Here I looked for the biaxial strain in the (001) plane that gives ZrHfO4 (P-4m2) an in-plane stress of −8.55 GPa, allowing a deviation of 0.80 GPa. All runs used SevenNet-0+D3(BJ) in SevenNet. Since the calculations can only be done at -1.6, -0.8, +0.8 and +1.6 %, the question really comes down to which of these settings gets closest.

A first run at +1.6 % gives 8.42 GPa. The current result is too high, and more stretching needs more tensile stress. Putting those two together, the next setting to try was −0.8 %. It gave −4.23 GPa. If the value changed linearly, the target would be reached near −1.62 %. So the next run is at −1.6 %, the nearest setting available, giving −8.45 GPa. This is close enough to the target of −8.55 GPa, and the search ends after three runs.